A target mean nearest-neighbour distance of 1.8761 Å, with a tolerance of 0.0010 Å, is set for AlN (zinc blende). The required biaxial strain in the (110) plane is located by calculations with PET-OMAD-S in UPET 0.3.1. Runs are possible only at the following settings: -1.6, -0.8, 0, +0.8 and +1.6 %.

A first run is made at 0 % and gives 1.8962 Å. Because stretching a crystal usually moves its atoms apart, and the value so far is too high, the search was moved to -0.8 %. A value of 1.8860 Å was found. The last two runs, joined by a straight line, point to about -1.58 %. The nearest setting that can be used is -1.6 %, where 1.8763 Å is found. The result is close enough to 1.8761 Å, so the search is ended. In total, three runs were made.